Among 14 crystals of four elements, a crystal with an effective electron mass of 0.60 mₑ, within 0.06 mₑ, was sought by calculating the effective electron mass of one candidate after another with r2SCAN in VASP.

The candidates and their minimum direct gap, as known from earlier calculations, are set out below.

<table>
<tr><th>candidate</th><th>structure</th><th>minimum direct gap (eV)</th></tr>
<tr><td>NbSi2BiO8</td><td>I-4m2</td><td>1.21</td></tr>
<tr><td>MgZnSi2As4</td><td>I-4</td><td>1.49</td></tr>
<tr><td>Ba3ZrSn2O9</td><td>Cmmm</td><td>3.19</td></tr>
<tr><td>K3ScCl4F2</td><td>I4/mmm</td><td>5.01</td></tr>
<tr><td>LaYSc2O6</td><td>R32</td><td>4.55</td></tr>
<tr><td>Bi4AsIO4</td><td>C2/m</td><td>0.63</td></tr>
<tr><td>La2LuTaO7</td><td>Cmmm</td><td>3.49</td></tr>
<tr><td>ZnAl4CdO8</td><td>F-43m</td><td>3.92</td></tr>
<tr><td>YSc2AlN4</td><td>Pmmm</td><td>0.75</td></tr>
<tr><td>Cd4SiSnO8</td><td>P2/m</td><td>1.30</td></tr>
<tr><td>AlIn5As4P2</td><td>Pmm2</td><td>0.68</td></tr>
<tr><td>Li2NbBiO6</td><td>Fm-3m</td><td>1.46</td></tr>
<tr><td>Hf2SiSnO8</td><td>Cmm2</td><td>3.66</td></tr>
<tr><td>Pb4Te2SeS</td><td>Pm</td><td>0.40</td></tr>
</table>

In earlier results for crystals of four elements, the minimum direct gap and the effective electron mass mostly rise together, and this relation guided which candidate came next.

For Bi4AsIO4, the first crystal calculated, the effective electron mass is 0.16 mₑ. The value being too low, the search turns to MgZnSi2As4, which has a larger minimum direct gap (1.49 eV). Its calculated value is 0.38 mₑ. The result lies below the target, and the search moves to a larger minimum direct gap. For La2LuTaO7 (3.49 eV) the calculation yields 0.59 mₑ. Its result meets the target of 0.60 mₑ within the tolerance, which identifies it as the crystal sought.